**Finding the strain along [010] under uniaxial stress at which Ti2PdPtSi4 (Pm) reaches a target mean nearest-neighbour distance**

The question is at which strain along [010] under uniaxial stress the mean nearest-neighbour distance of Ti2PdPtSi4 (Pm) reaches 2.4670 Å, within 0.0005 Å. We answer it with PET-MAD-S 1.6 calculations in UPET. The settings we can actually compute are -2, -1, 0, +1 and +2 %, and no others.

We start at +1 % and get 2.4628 Å. Too low, and with a single point the direction is unclear. A second run at +2 % gives 2.4603 Å. The linear estimate from the last two runs is about −0.7 %. The nearest setting we can use is −1 %: 2.4661 Å. Good direction, not there yet. Going further to −2 % gives 2.4685 Å. −2 % and −1 % are neighbouring settings, and the target of 2.4670 Å lies between their results. Neither result is within the tolerance, though. The closer one is −1 %, at 2.4661 Å. A straight line between the two results reaches 2.4670 Å at about −1.4 %.